Question: which strain along [111] under uniaxial stress brings the mean nearest-neighbour distance of GePb (zinc blende) to 2.7176 Å, within 0.0010 Å? Method: PBEsol in VASP. The settings that can be computed are -1.6, -0.8, 0, +0.8 and +1.6 %.

Starting at 0 % gives a value of 2.7369 Å.

So far the result is too high. Since stretching a crystal usually moves its atoms apart, the search moves to −1.6 %. The value there is 2.7173 Å.

The result meets the target within the tolerance. No further runs are needed.

By interpolation, exactly 2.7176 Å corresponds to about −1.576 %.